The aim is a crystal among 14 crystals with the rock-salt structure whose minimum direct gap is 2.60 eV, within 0.20 eV. The minimum direct gap is obtained with HSE06@PBE in GPAW 26.7.0 for one candidate after another. Geometries were taken from a prior relaxation with PBE.

The table lists the known mean atomic mass of every candidate.

```
candidate  mean atomic mass (u)
AlN                          20
TlI                         166
CdS                          72
SrTe                        108
BaSe                        108
BaS                          85
SrSe                         83
TlF                         112
SrO                          52
LiCl                         21
KF                           29
LiBr                         43
MgTe                         76
TlBr                        142
```

For crystals with the rock-salt structure, earlier results link the mean atomic mass to the minimum direct gap: where the mean atomic mass is higher, the minimum direct gap is mostly smaller. The choice of candidates follows this.

A first calculation for LiBr yields 6.02 eV. The target lies below this value, so TlF, at a higher mean atomic mass of 112 u, is calculated next: 3.28 eV. Linear estimation places the target at a mean atomic mass near 129 u. Among the candidates left, TlBr lies nearest, at 142 u, and its result is 2.95 eV. Too high, so the search moves to a higher mean atomic mass. TlI, with 166 u, gives 2.72 eV. The crystal matches the target of 2.60 eV. The search ends after four runs.